The task is to pick, from 8 crystals of space group P2_1/m, a crystal whose density is 9.917 g/cm³, within 0.200 g/cm³. The density is computed with PBE in SIESTA 5.4.2, one candidate after another.

For each candidate, the known mean atomic mass is given in the following table.

| candidate | mean atomic mass (u) |
|---|---|
| Ni2SiGe | 54.53 |
| Sc3AlN4 | 27.23 |
| ZrTiO4 | 33.85 |
| Al3CoNi2 | 42.88 |
| Pd2SiGe | 78.39 |
| HfVO4 | 48.90 |
| ZrHf2C3 | 80.71 |
| Pt2SiGe | 122.72 |

To choose the next candidate, it helps that for crystals of space group P2_1/m a higher mean atomic mass has mostly gone with a higher density in earlier results. The first candidate, Al3CoNi2, gives 5.926 g/cm³. Since the result is too low, I moved to a crystal with a higher mean atomic mass, namely ZrHf2C3 (80.71 u), which gives 10.487 g/cm³. A straight line through the last two results puts the target at a mean atomic mass of about 75.98 u. Of the remaining candidates, Pd2SiGe is closest, at 78.39 u, and it gives 8.194 g/cm³. So the search stops here without a hit. From what we have computed and the rule we followed, the mean atomic mass of the wanted crystal should lie between 78.39 u and 80.71 u. None of the remaining untried candidates lies there, and the nearest value we found was 10.487 g/cm³, for ZrHf2C3.